We sought the biaxial strain in the (0001) plane at which the mean nearest-neighbour distance of Pt3TeSe5 (P3m1) reaches 2.595 Å, within 0.002 Å. The mean nearest-neighbour distance was calculated with PBE+D3(BJ) in GPAW 26.7.0. Only 0, +1.5, +3 and +4.5 % are available as settings for the runs.

The run at 0 % gives 2.554 Å. The current result is too low. Because stretching a crystal usually moves its atoms apart, the search moved to +1.5 %, which gave 2.567 Å.

From a straight line through the last two results, the target lies at about +4.7 %. At +4.5 %, the closest setting, the value is 2.596 Å. The target was 2.595 Å, and this result is within the tolerance. The search ended after three runs.